I ask at which biaxial strain in the (0001) plane the minimum direct gap of W2TeSe2S (P3m1) reaches 1.368 eV, within 0.030 eV, and answer this with GLLB-SC calculations in GPAW 26.7.0. The structures used here had been relaxed beforehand with HSE06+D3, a different method. For this question I was limited to -0.8, 0, +0.8 and +1.6 %.

My first run, at 0 %, gives 1.159 eV. The value lies below the target. With only one point I cannot tell the direction, so I try +0.8 % next and obtain 0.991 eV. From a linear estimate based on the last two runs, I expect the target near -1.00 %. I run the closest available setting, -0.8 %, and obtain 1.348 eV. The result agrees with 1.368 eV within the tolerance, which concluded the search. In total I made three runs.